The search covers 10 crystals of four elements. The goal is a maximum zone-centre phonon frequency without LO shift of 216.8 cm⁻¹, within 20.0 cm⁻¹. One by one, candidates get a PBE+D3(BJ) calculation in CP2K 2026.2.

For each candidate, the table shows its known mean atomic mass.

```json
[
  {"candidate": "Ag2SnPbSe4", "structure": "I-4", "mean atomic mass (u)": 107.2},
  {"candidate": "CdCu2SnSe4", "structure": "I-42m", "mean atomic mass (u)": 84.3},
  {"candidate": "SrGe2PbO6", "structure": "P4/mmm", "mean atomic mass (u)": 53.6},
  {"candidate": "GaIn2AsN2", "structure": "Imm2", "mean atomic mass (u)": 67.0},
  {"candidate": "RbTlSn2I6", "structure": "P4/mmm", "mean atomic mass (u)": 128.9},
  {"candidate": "RbSnIBr2", "structure": "P4/mmm", "mean atomic mass (u)": 98.2},
  {"candidate": "Cs2InAgI6", "structure": "Fm-3m", "mean atomic mass (u)": 125.0},
  {"candidate": "CdSnBiP", "structure": "R3m", "mean atomic mass (u)": 117.8},
  {"candidate": "Al3BSbAs3", "structure": "Ima2", "mean atomic mass (u)": 54.8},
  {"candidate": "AlGaInP3", "structure": "Imm2", "mean atomic mass (u)": 50.7}
]
```

A rule of thumb guides the next pick. In earlier results for crystals of four elements, those with a higher mean atomic mass mostly have a lower maximum zone-centre phonon frequency without LO shift.

The search begins with RbSnIBr2. The calculation gives 87.1 cm⁻¹. That is too low. So the next crystal should have a lower mean atomic mass. We pick CdCu2SnSe4, with 84.3 u. It gives 220.5 cm⁻¹. So the search has found its crystal. It took two runs.